The question addressed here is which of 14 crystals that contain oxygen reaches a maximum zone-centre phonon frequency without LO shift of 740.1 cm⁻¹, allowing a deviation of 10.0 cm⁻¹. Candidates were calculated singly with MACE-MPA-0+D3(BJ) in MACE.

The table below gives, for each candidate, the mean nearest-neighbour distance obtained in earlier calculations.

| candidate | mean nearest-neighbour distance (Å) |
|---|---|
| TiCd2SiO6 (Fm-3m) | 1.9647 |
| Mg2ZrGeO6 (Pmm2) | 1.9080 |
| BaTiAl2O6 (I-42m) | 1.9809 |
| LaGaIn2O6 (R3) | 2.0785 |
| LuAl2BiO6 (P4/mmm) | 2.0048 |
| Zr3HfO8 (C222) | 2.0820 |
| Y2ZrO5 (C2/c) | 2.1361 |
| KNbWO6 (Imma) | 2.0456 |
| TiPbTeO2 (P4/mmm) | 2.3437 |
| AlInO3 (R32) | 1.9749 |
| LuTaO4 (P-4m2) | 2.1061 |
| Sr2SiO4 (I4/mmm) | 2.0397 |
| ZrPbBi2O6 (R3) | 2.2139 |
| MgGeO3 (R32) | 1.9413 |

Among crystals that contain oxygen, a larger mean nearest-neighbour distance has in earlier results mostly gone together with a lower maximum zone-centre phonon frequency without LO shift, and the search makes use of this.

The search begins with Sr2SiO4, which gives 603.5 cm⁻¹. To raise the result, a candidate with a smaller mean nearest-neighbour distance is needed. MgGeO3, at 1.9413 Å, gives 685.2 cm⁻¹. The value lies below the target. Mg2ZrGeO6, whose mean nearest-neighbour distance is smaller at 1.9080 Å, is therefore calculated next and gives 738.1 cm⁻¹. This crystal meets the target within the tolerance and is the one sought.